At what biaxial strain in the (0001) plane is the minimum direct gap of Si3Ge (R3m) equal to 1.05 eV, within 0.03 eV? PBE calculations in the unnamed plane-wave code give the answer. Calculations can be done at -2, -1, 0, +1 and +2 % and at no other setting.

The first run, at −1 %, gives 1.18 eV. The value is above the target. With one run the direction is unknown, so a second run follows at −2 %. It gives 1.29 eV. By a straight line through the last two points, the target lies at about +0.2 %. 0 % is the nearest setting and gives 1.05 eV. That result is close enough to 1.05 eV. The search stops after three runs.